The question was at which biaxial strain in the (001) plane the density of Ni3PtSi4 (Pm) would come to 7.841 g/cm³, with a tolerance of 0.009 g/cm³. Calculations with PBEsol in VASP were used to answer it. The available settings were -0.75, 0, +0.75 and +1.5 %, and no runs were made at other values.

We started at 0 %, which gave 7.957 g/cm³. Because stretching a crystal usually lowers its density, a value that was too high pointed towards +0.75 %. The run at +0.75 % gave 7.897 g/cm³. The last two runs, joined by a straight line, pointed to about +1.45 %. The next run was therefore made at +1.5 %, the nearest available setting, and gave 7.839 g/cm³. This was close enough to the target, and we stopped the search at that point.